### Band gap among crystals that contain potassium

This entry seeks, among 10 crystals that contain potassium, one with a band gap of 7.37 eV, within 0.30 eV. The band gap is calculated for one candidate at a time with G0W0@PBE in VASP. Structural relaxation preceded these calculations and was done with PBE.

Each candidate's mean atomic mass, known beforehand, is given in the following table.

| candidate | structure | mean atomic mass (u) |
|---|---|---|
| KInF4 | I-4m2 | 38.3 |
| KNaGeF6 | F-43m | 27.6 |
| KF | rock salt | 29.0 |
| KHfAsCl2 | P-6m2 | 72.7 |
| K2Te | antifluorite | 68.6 |
| K2SiF6 | Fm-3m | 24.5 |
| KYS2 | R-3m | 48.0 |
| KBiS2 | R-3m | 78.0 |
| CsKSnCl6 | F-43m | 55.9 |
| CsKF2 | P4/mmm | 52.5 |

Among crystals that contain potassium, a higher mean atomic mass has mostly gone with a smaller band gap in earlier results, and the search uses this to choose.

For KBiS2, the first candidate, the calculation gives 2.13 eV.

The value is below the target. A candidate with a lower mean atomic mass, KYS2 at 48.0 u, gives 3.85 eV.

Since the result falls short of the target, KF follows, its mean atomic mass being lower at 29.0 u. The result is 9.51 eV.

Linear estimate: a mean atomic mass near 36.2 u. The closest remaining candidate is KInF4, at 38.3 u, with a result of 7.56 eV.

This is the crystal the search was looking for, found after four runs.